The aim is to find the strain along [0001] under uniaxial stress at which MgSiO3 (R3c) attains a volume per atom of 8.76 Å³, to within 0.02 Å³. Calculations with rigid-ion Morse in LAMMPS provide the answer. Runs are available at -3, -1.5, 0, +1.5 and +3 % and at no other settings.

At 0 %, the first calculation yields 8.90 Å³.

The search now has a value that is too high. Because stretching a crystal usually gives it more volume, it turns to -3 %, and this run produces 8.73 Å³.

The target sits between the values at -3 % and 0 %. The intermediate setting -1.5 % gives 8.81 Å³.

Neither -3 % nor -1.5 % brings the result within the tolerance, although the target of 8.76 Å³ lies between their values. The search therefore reports -3 % as the closest, with 8.73 Å³, and estimates from a straight line between the two that the target lies at about -2.4 %.